We searched 10 crystals with the wurtzite structure for a crystal whose minimum direct gap equals 1.501 eV to within 0.070 eV, calculating one candidate at a time with revPBE+D3(BJ) in CP2K. Previously calculated values of the volume per atom for the candidates are summarised below.

| candidate | volume per atom (Å³) |
|---|---|
| ZnS | 19.2 |
| CdS | 25.0 |
| AlSb | 28.5 |
| BP | 11.1 |
| BN | 5.8 |
| CdSe | 28.4 |
| ZnTe | 27.9 |
| ZnSe | 22.4 |
| BAs | 13.2 |
| GaN | 11.6 |

The choice was guided by earlier results for crystals with the wurtzite structure, in which a larger volume per atom mostly went with a smaller minimum direct gap.

Starting with BN, we obtained 8.361 eV.

The next candidate, AlSb, was chosen for its larger volume per atom of 28.5 Å³, because the previous value was too high. It gave 1.139 eV.

According to a linear estimate, the target corresponded to a volume per atom of about 27.4 Å³. The next candidate was ZnTe (27.9 Å³), which gave 1.424 eV.

As the last result was too low, the search moved to a smaller volume per atom and took CdS (25.0 Å³), giving 1.317 eV.

The rule of thumb failed for CdS, whose result lay further from the target. The volume per atom alone was therefore not decisive, and the search went on. The next candidate, ZnSe, was chosen for its smaller volume per atom of 22.4 Å³, because the previous value was too low. It gave 1.463 eV.

This matched the target of 1.501 eV within the tolerance, so this crystal was the one being looked for.